Screening crystals that contain hafnium for a target formation energy

Which of 12 crystals that contain hafnium reaches a formation energy of -0.46 eV/atom, within 0.04 eV/atom? To answer this, I computed the formation energy of one candidate at a time with PET-OMat-S in UPET 0.3.1.

From earlier calculations, I compiled the mean nearest-neighbour distance of all candidates, as listed below.

```json
[
  {"candidate": "ZrHf4Ti2IrSi8", "structure": "Pm", "mean nearest-neighbour distance (Å)": 2.544},
  {"candidate": "Hf4Tl3", "structure": "P6/mmm", "mean nearest-neighbour distance (Å)": 2.914},
  {"candidate": "HfRuSi", "structure": "P-62m", "mean nearest-neighbour distance (Å)": 2.570},
  {"candidate": "HfTiS4", "structure": "Pc", "mean nearest-neighbour distance (Å)": 2.450},
  {"candidate": "HfTiW2Si4", "structure": "Pmm2", "mean nearest-neighbour distance (Å)": 2.588},
  {"candidate": "HfMo2CN2", "structure": "P3m1", "mean nearest-neighbour distance (Å)": 2.175},
  {"candidate": "HfMoC2", "structure": "R-3m", "mean nearest-neighbour distance (Å)": 2.230},
  {"candidate": "LuZrHf2", "structure": "Pmm2", "mean nearest-neighbour distance (Å)": 3.182},
  {"candidate": "HfSi2", "structure": "Fddd", "mean nearest-neighbour distance (Å)": 2.639},
  {"candidate": "HfW2MoN4", "structure": "Pm", "mean nearest-neighbour distance (Å)": 2.196},
  {"candidate": "ZrHf", "structure": "R-3m", "mean nearest-neighbour distance (Å)": 3.179},
  {"candidate": "HfW2N3", "structure": "P2/m", "mean nearest-neighbour distance (Å)": 2.172}
]
```

The choice of candidates was guided by earlier results for crystals that contain hafnium, in which a larger mean nearest-neighbour distance was mostly accompanied by a higher formation energy. I began with Hf4Tl3 and found a formation energy of 0.20 eV/atom. The value exceeds the target. I therefore chose a candidate with a smaller mean nearest-neighbour distance, namely HfTiS4 (2.450 Å), and obtained -1.25 eV/atom. A linear estimate from the last two results places the target near a mean nearest-neighbour distance of 2.703 Å. The nearest remaining candidate is HfSi2, with 2.639 Å, which gave -0.47 eV/atom. This matches the target of -0.46 eV/atom within the tolerance, so the search ended here after three runs.